## Which of the crystals of the Cu3Au type meets a set maximum zone-centre phonon frequency without LO shift

The aim was to find which of 13 crystals of the Cu3Au type had a maximum zone-centre phonon frequency without LO shift of 176.70 cm⁻¹, within 6.00 cm⁻¹. The maximum zone-centre phonon frequency without LO shift was calculated for one candidate at a time with PBEsol in CP2K.

The table below records the mean nearest-neighbour distance of each candidate, taken from earlier calculations.

```
candidate  mean nearest-neighbour distance (Å)
Cu3Pt                                     2.60
ScGa3                                     2.87
CuAu3                                     2.81
Al3Pt                                     2.77
NbRh3                                     2.73
NbRu3                                     2.74
CaPb3                                     3.52
LuGa3                                     2.93
PtRu3                                     2.69
BaSn3                                     3.51
TiNi3                                     2.51
YSn3                                      3.34
Ti3Sn                                     2.93
```

For crystals of the Cu3Au type, earlier results indicated that the maximum zone-centre phonon frequency without LO shift was mostly lower when the mean nearest-neighbour distance was larger. Candidates were picked on that basis. The first calculation, for ScGa3, returned 244.60 cm⁻¹. Above target, so the search moved to a larger mean nearest-neighbour distance: YSn3 (3.34 Å) gave 145.09 cm⁻¹. Since the value fell short of the target, LuGa3 was chosen for its smaller mean nearest-neighbour distance of 2.93 Å. Its result was 179.35 cm⁻¹. The match was found here, after three runs.